### Looking through crystals that contain oxygen for a target value of effective electron mass

Using GPAW 26.7.0 with RPBE+D3, candidates among 11 crystals that contain oxygen are calculated one by one until one has an effective electron mass of 0.325 mₑ, within 0.010 mₑ. Geometries come from an earlier relaxation with PBEsol. Each candidate already has a calculated band gap. These are:

| candidate | band gap (eV) |
|---|---|
| Mg3CdO4 (Amm2) | 1.94 |
| SnO2 (P3_221) | 1.92 |
| Zn3CdO4 (Amm2) | 0.46 |
| Si2GeSnO8 (Cmm2) | 2.55 |
| Si3GeO8 (C2/m) | 3.97 |
| IClO (R-3) | 1.10 |
| Ca2MgP2H4O10 (P-1) | 5.94 |
| MgZn2CdO4 (Amm2) | 0.86 |
| SiO2 (P3_221) | 6.07 |
| MgO (rock salt) | 4.78 |
| Mg2SiGeO6 (Cc) | 3.56 |

For crystals that contain oxygen, earlier results link a larger band gap with a larger effective electron mass in most cases. Candidates are picked with this in mind. Beginning with SiO2 gives 0.508 mₑ. The result is above target. Next comes Mg2SiGeO6, whose band gap is smaller at 3.56 eV, and it gives 0.440 mₑ. To bring the value down, Mg3CdO4 is chosen (band gap 1.94 eV, smaller). Result: 0.331 mₑ. This is the crystal that was looked for, so the search stops here.